Target: a mean nearest-neighbour distance of 2.9861 Å for Cs2AuBiBr6 (P4/mmm), tolerance 0.0050 Å. Variable: pressure. Calculations: PBEsol in GPAW. The set of permitted settings is 0, 1, 2, 3 and 4 GPa. Runs outside this set are not possible.

A first calculation at 2 GPa returns 2.9285 Å. Pressure usually brings the atoms closer together. With the value too low, this points to 1 GPa as the next setting. Result: 2.9563 Å. From a straight line through the two latest results, the target falls at roughly −0.1 GPa. The closest available setting is 0 GPa. It yields 2.9839 Å. The target of 2.9861 Å is met within tolerance, and the search stops here.